Among 10 crystals of two elements, one with a density within 0.50 g/cm³ of 4.04 g/cm³ is sought. Calculations with WC in SIESTA are run for one candidate at a time. Known values of mean atomic mass for all candidates are listed here.

```
candidate	structure	mean atomic mass (u)
ZnO	zinc blende	40.7
Ag3W5	C2/m	155.4
ScRu	CsCl type	73.0
Si7Ge9	Pm	53.1
TiO2	P3_121	26.6
Si3Sn	Pmn2_1	50.7
La4Sn3	I-43d	130.3
WN	WC type	98.9
GaSn	NiAs type	94.2
FePd3	Pmmm	93.8
```

Guided by earlier results for crystals of two elements, the search assumes that a higher mean atomic mass mostly means a higher density.

The first candidate is Ag3W5, and its density comes out as 15.91 g/cm³. With the result too high, Si7Ge9 follows, having a lower mean atomic mass of 53.1 u. It gives 4.02 g/cm³. This is the crystal that was looked for, so the search ends here.